Screening of crystals of space group R3m for a given minimum direct gap

This search aims to identify, among 9 crystals of space group R3m, one whose minimum direct gap equals 1.5 eV within 0.1 eV. The minimum direct gap of each candidate is computed individually with RPBE in GPAW. Prior to these calculations, the structures had been relaxed with PBEsol. The following table lists the candidates with their previously known mean atomic mass.

<table>
<tr><th>candidate</th><th>mean atomic mass (u)</th></tr>
<tr><td>MgZnSe2</td><td>61.9</td></tr>
<tr><td>K2TeI3Br3</td><td>91.8</td></tr>
<tr><td>InAuAsCl</td><td>105.5</td></tr>
<tr><td>ZnBeTeSe</td><td>70.2</td></tr>
<tr><td>CdZnS2</td><td>60.5</td></tr>
<tr><td>MgCdTe2</td><td>98.0</td></tr>
<tr><td>InAgAsCl</td><td>83.3</td></tr>
<tr><td>ZrTiPb2O6</td><td>64.9</td></tr>
<tr><td>InCuAsCl</td><td>72.2</td></tr>
</table>

Earlier results show a trend for crystals of space group R3m: those with a higher mean atomic mass mostly have a smaller minimum direct gap. Candidates are chosen with this in mind. The first crystal taken up is InCuAsCl, and its minimum direct gap is found to be 0.3 eV. This is below the target, so a crystal with a lower mean atomic mass is taken next. The choice is CdZnS2, whose mean atomic mass is 60.5 u, and it gives 1.6 eV. With this result inside the tolerance, the search identifies this crystal as the one sought.